# Among crystals that contain zirconium, a crystal with the wanted density

Which of these 11 crystals that contain zirconium has a density of 3.37 g/cm³, to within 0.30 g/cm³? We work through them one at a time with MACE-MPA-0 in MACE 0.3.16.

The candidates and their known mean atomic mass are listed in the table below.

```
candidate   structure  mean atomic mass (u)
ZrTa8AlC6       P-6m2                102.37
CaZr2ZnO6      P4/mmm                 38.39
La2ZrHfO7        Imma                 59.96
Zr2TiN3          Immm                 45.39
ZrTaW4N6         P3m1                 90.96
BaSrZrHfO6   P4_2/mmc                 59.07
ZrIn2N3          Immm                 60.48
ZrZnF6          Fm-3m                 33.82
Zr2HfTiN2        Amm2                 72.80
ZrHf2Se6         Immm                102.45
SrZr2SnO6      P4/mmm                 48.48
```

To pick candidates we lean on earlier results for crystals that contain zirconium: those with a higher mean atomic mass mostly have a higher density.

1. Our first calculation is for CaZr2ZnO6: 4.47 g/cm³.
2. Too high. The next candidate is ZrZnF6, with a lower mean atomic mass of 33.82 u, and it gives 3.27 g/cm³.

That meets the target of 3.37 g/cm³ within the tolerance, and the search stops here.